Among 10 point defects in crystals that contain sulfur, which one reaches a change in volume per atom of -3.333 %, to within 0.200 %? Candidates are calculated one by one with r2SCAN+rVV10 in the unnamed code.

The distance to the site's neighbours of each candidate is known from earlier calculations and is listed below.

<table>
<tr><th>candidate</th><th>crystal structure</th><th>defect</th><th>mean distance to neighbours (Å)</th></tr>
<tr><td>GaTlSeS</td><td>P-6m2</td><td>12.5% Pb</td><td>2.943</td></tr>
<tr><td>InCd2AgS4</td><td>I-42m</td><td>Al-doped, cell of 40 atoms</td><td>2.264</td></tr>
<tr><td>MgCu2SiS4</td><td>Pmn2_1</td><td>Ga-doped, cell of 32 atoms</td><td>2.264</td></tr>
<tr><td>Cu2ZnSnS4</td><td>I-4</td><td>Ni-doped, cell of 32 atoms</td><td>2.241</td></tr>
<tr><td>PtS2</td><td>CdI2 type</td><td>2.78% Sb</td><td>2.615</td></tr>
<tr><td>MoTeS</td><td>R3m</td><td>25% As</td><td>2.523</td></tr>
<tr><td>AgSbS</td><td>Pnma</td><td>O-doped, cell of 24 atoms</td><td>2.240</td></tr>
<tr><td>GeS2</td><td>P4_2/nmc</td><td>Br-doped, cell of 24 atoms</td><td>2.567</td></tr>
<tr><td>CdS</td><td>zinc blende</td><td>Ca-doped, cell of 32 atoms</td><td>2.676</td></tr>
<tr><td>CdAg2SiS4</td><td>Pmn2_1</td><td>Sb-doped, cell of 32 atoms</td><td>2.487</td></tr>
</table>

The choice is guided by earlier results for point defects in crystals that contain sulfur. In these, crystals with a larger distance to the site's neighbours mostly also have a larger change in volume per atom.

MoTeS with 25% As is calculated first and gives -0.525 %. That is too high, so the next candidate should have a smaller distance to the site's neighbours: Ni-doped Cu2ZnSnS4, with 2.241 Å. It gives -0.998 %. Above target. The next choice is O-doped AgSbS, with a smaller distance to the site's neighbours of 2.240 Å, giving -3.221 %. So this is the crystal that fits the target of -3.333 %. The search ends after three runs.